### Matching a desired density within a set of crystals of four elements

The question here is which of 14 crystals of four elements has a density of 6.3 g/cm³, within 0.3 g/cm³. The density is calculated one candidate at a time with rSCAN in GPAW. The mean atomic mass of each candidate is already known and is listed in the following table.

```json
[
  {"candidate": "LuAl2GaO6 (Cm)", "mean atomic mass (u)": 39.47},
  {"candidate": "AlBPN (P3m1)", "mean atomic mass (u)": 20.69},
  {"candidate": "ZnGaInTe4 (I-4)", "mean atomic mass (u)": 108.62},
  {"candidate": "CsLaNi4As4 (C2/m)", "mean atomic mass (u)": 80.63},
  {"candidate": "MgZn2Cd3Te6 (P3m1)", "mean atomic mass (u)": 104.82},
  {"candidate": "NaTi2SbC (P4/mmm)", "mean atomic mass (u)": 50.50},
  {"candidate": "Ba2MgTeO6 (Fm-3m)", "mean atomic mass (u)": 52.26},
  {"candidate": "TiAlWMo (P4mm)", "mean atomic mass (u)": 88.66},
  {"candidate": "Ca2ScTaO6 (Fm-3m)", "mean atomic mass (u)": 40.21},
  {"candidate": "GaInCu2O4 (P-3m1)", "mean atomic mass (u)": 46.95},
  {"candidate": "Mg4SiSnO8 (F-43m)", "mean atomic mass (u)": 26.57},
  {"candidate": "Ta3Nb3As4C2 (P-3m1)", "mean atomic mass (u)": 95.44},
  {"candidate": "Li6AsClO5 (F-43m)", "mean atomic mass (u)": 17.85},
  {"candidate": "Al2Ga2AsP3 (Pm)", "mean atomic mass (u)": 45.16}
]
```

Among crystals of four elements, a higher mean atomic mass has mostly gone together with a higher density in earlier results. The search uses this as a guide.

Starting with Li6AsClO5, we obtain a density of 2.6 g/cm³. That is below the target, so we choose CsLaNi4As4, whose mean atomic mass of 80.63 u is higher. It gives 6.8 g/cm³. Since the value is too high, the next candidate is Ba2MgTeO6, with a lower mean atomic mass of 52.26 u. Its result is 6.5 g/cm³. This is the crystal that was looked for, so the search ends here.